### Tuning the mean nearest-neighbour distance of AlNi (CsCl type) through the shear strain between [110] and [001]

The task was to set the shear strain between [110] and [001] so that AlNi (CsCl type) had a mean nearest-neighbour distance of 2.477 Å, within 0.003 Å. Calculations with PBEsol in VASP answered it. Runs were possible only at 0, +1.5, +3 and +4.5 %.

The search began at +4.5 %, which gave 2.426 Å.
The first run had used the setting at one end of the range. Its result was too low. Only settings on one side were left. The next was +1.5 %. It gave 2.461 Å.
Fitting a straight line to the last two points gave about +0.1 %. At 0 %, the nearest available setting, the value was 2.478 Å.
That met the tolerance. The search was over after three runs.